Locating the strain along [001] under uniaxial stress that gives Ba2TaBiO6 (Fm-3m) a chosen transverse strain

This brief seeks the strain along [001] under uniaxial stress that brings the transverse strain of Ba2TaBiO6 (Fm-3m) to 0.437 % within 0.040 %, using PBE in VASP 6.6.1. No settings other than -2, -1, +1 and +2 % are available for calculation.

First run: -0.207 % at +1 %. The value so far is too low. Since a crystal that is stretched in one direction usually shrinks across it, the next setting is -1 %, which gives 0.213 %. A straight line through the last two runs reaches the target at about -2.1 %. The nearest available setting is -2 %, which gives 0.434 %. That is close enough to 0.437 %, and the search finishes here.